On the dependence of the Fermi velocity of TiN (rock salt) on biaxial strain in the (001) plane

At which biaxial strain in the (001) plane does the Fermi velocity of TiN (rock salt) reach 6.68 ×10⁵ m/s, within 0.04 ×10⁵ m/s? Calculations with PBE in VASP are used to answer this. Calculations are available at -3, -1.5, 0, +1.5 and +3 % and at no other settings.

Starting at 0 % gives a value of 7.01 ×10⁵ m/s.

The value exceeds the target, but one run alone does not reveal which way the setting should change. A second run at +1.5 % gives 6.80 ×10⁵ m/s.

A straight line through the last two runs reaches the target at about +2.4 %. The nearest available setting is +3 %, which gives 6.60 ×10⁵ m/s.

The neighbouring settings +1.5 % and +3 % bracket the target of 6.68 ×10⁵ m/s, yet neither result lies within the tolerance. The closer of the two is +3 %, with 6.60 ×10⁵ m/s. A straight line between the two results reaches the target at about +2.4 %.